The question was what pressure brings the volume per atom of MgO (rock salt) to 8.8 Å³, give or take 0.1 Å³. I searched for the answer with PBEsol in Quantum ESPRESSO. Of all the settings, only 0, 3, 6 and 12 GPa are open to me for runs.

At 0 GPa, the first result was 9.3 Å³. The value so far was too high. Since pressure lowers the volume per atom, I knew which side to go to, and the next run at 3 GPa gave 9.2 Å³. A linear estimate from the two latest runs gives about 15.0 GPa. The nearest available setting is 12 GPa, and there the result was 8.7 Å³. Close enough to the target, so I stopped here.

For reference, this table lists every run from above in the order it was made.

| pressure (GPa) | volume per atom (Å³) |
|---|---|
| 0 | 9.3 |
| 3 | 9.2 |
| 12 | 8.7 |